Target: a density of 3.84 g/cm³ for TiV3O8 (Cm), within 0.01 g/cm³. Setting to vary: biaxial strain in the (001) plane. Each value is calculated with PET-OMat-S in UPET. The setting is limited to a fixed set. It can take -3.6, -2.4, -1.2 and 0 %, and nothing in between.

The first run is at 0 %. It gives 3.77 g/cm³. The value so far is too low. Since stretching a crystal usually lowers its density, the next setting is −1.2 %. It gives 3.81 g/cm³. From the last two runs, a linear estimate gives about −2.1 %. The closest setting we can use is −2.4 %. This gives 3.84 g/cm³. That is close enough to 3.84 g/cm³. We stop here.